Screening crystals that contain tellurium for a target density

The task was to identify which of 13 crystals that contain tellurium has a density of 5.057 g/cm³ within 0.100 g/cm³. The density was computed successively for individual candidates with PBE in the unnamed plane-wave code. The mean atomic mass of each candidate is already known and is listed below.

<table>
<tr><th>candidate</th><th>mean atomic mass (u)</th></tr>
<tr><td>Bi6Te (P6/mmm)</td><td>197.4</td></tr>
<tr><td>TiTe2 (P6/mmm)</td><td>101.0</td></tr>
<tr><td>ZnBe2Te5 (I4/m)</td><td>90.2</td></tr>
<tr><td>MgTe5 (P-62m)</td><td>110.4</td></tr>
<tr><td>SrAl2Te3 (P6_3/mmc)</td><td>87.4</td></tr>
<tr><td>ScBiTe3S (P4mm)</td><td>111.5</td></tr>
<tr><td>Na2Te2H (P4/mmm)</td><td>60.4</td></tr>
<tr><td>SnTe (Pmmm)</td><td>123.2</td></tr>
<tr><td>Nb2SnTe3 (R-3m)</td><td>114.6</td></tr>
<tr><td>CdSn2Te3 (R32)</td><td>122.1</td></tr>
<tr><td>Mg5Te (P6/mmm)</td><td>41.5</td></tr>
<tr><td>Ti2PtTe3 (R3m)</td><td>112.3</td></tr>
<tr><td>Sn4Te (Pm-3m)</td><td>120.5</td></tr>
</table>

Earlier results for crystals that contain tellurium show that those with a higher mean atomic mass mostly have a higher density. This trend was used to guide the choice among the candidates.

The search started with SnTe, whose density comes out as 6.524 g/cm³.

Since the result is too high, ZnBe2Te5, whose mean atomic mass is lower at 90.2 u, was calculated next, giving 5.862 g/cm³.

Linear estimation from the two most recent results points to a mean atomic mass of about 50.1 u. Among the remaining crystals, Mg5Te, with 41.5 u, is closest and gave 2.567 g/cm³.

Fitting a straight line to the last two points, the target corresponds to a mean atomic mass near 78.3 u. SrAl2Te3, at 87.4 u, is the nearest candidate left and yields 4.975 g/cm³.

This crystal thus satisfies the target of 5.057 g/cm³ within the tolerance and is the one sought.